**Target in-plane stress for Al5As3P2 (R3m): search over biaxial strain in the (0001) plane**

Using Quantum ESPRESSO 7.5 with PBE, we vary the biaxial strain in the (0001) plane for Al5As3P2 (R3m) until its in-plane stress comes to 0.9 GPa, within 0.2 GPa. Calculations can be done at -1, -0.5, +0.5 and +1 % only, which sets the resolution of the answer.

The search begins at +1 %, which gives 1.6 GPa. The current result is too high, and more stretching needs more tensile stress. The search accordingly continues with -0.5 % and obtains -0.8 GPa. A straight line through the last two runs reaches the target at about +0.56 %. The nearest available setting is +0.5 %, which gives 0.8 GPa. With this, the target is met and the search is complete.